Here is how I searched 12 crystals of four elements for a minimum direct gap of 1.7 eV, within 0.2 eV. The runs used LDA in VASP, one candidate at a time. Below is what earlier calculations give for the formation energy of each candidate.

| candidate | formation energy (eV/atom) |
|---|---|
| La2Ag2Ge3O10 (I4/mmm) | −2.2139 |
| ScAl2GaO6 (R3) | −3.2579 |
| SiGePb2O8 (C2/m) | −1.7604 |
| SrCaHf2O6 (Imm2) | −3.8061 |
| LiTiPO5 (Pnma) | −2.9890 |
| Rb2CdSe2O6 (R-3m) | −1.5571 |
| NaAlSeS (R3m) | −0.9643 |
| YScInN3 (Imm2) | −1.4321 |
| Os2P2NCl (Pc) | −0.0939 |
| In2BAsP2 (Imm2) | −0.0732 |
| Sc2AlGaO6 (P-6m2) | −3.3969 |
| SrCaPb2O6 (I-42m) | −2.0451 |

For crystals of four elements, earlier results show a clear trend. A higher formation energy usually means a smaller minimum direct gap. So I picked candidates with that in mind.

SrCaPb2O6 came first, with a result of 0.3 eV.

That is too low, so I picked a crystal with a lower formation energy: LiTiPO5, at −2.9890 eV/atom. It gave 3.3 eV.

A linear estimate from the last two results points to a formation energy near −2.4856 eV/atom. The closest remaining candidate is La2Ag2Ge3O10 (−2.2139 eV/atom). The result was 1.0 eV.

The search came up empty after three runs. For a target of 1.7 eV, the results and the search rule say the formation energy should lie between −2.9890 eV/atom and −2.2139 eV/atom. No untried candidate does. La2Ag2Ge3O10 was the closest, at 1.0 eV.